## Finding the strain along [001] under uniaxial stress at which ZrTiO4 (Pmmm) reaches a target density

To find the strain along [001] under uniaxial stress at which the density of ZrTiO4 (Pmmm) is 4.72 g/cm³, within 0.01 g/cm³, I ran a series of calculations with r2SCAN in VASP 6.6.1. Bear in mind that the calculations can be set up at -1, 0, +1 and +2 % and at no other settings.

At +1 %, the first calculation came out at 4.76 g/cm³.

Since the value was too high and stretching a crystal usually lowers its density, the sensible next step was +2 %. It gave 4.72 g/cm³. Since this lies within the tolerance, the search was complete after two runs.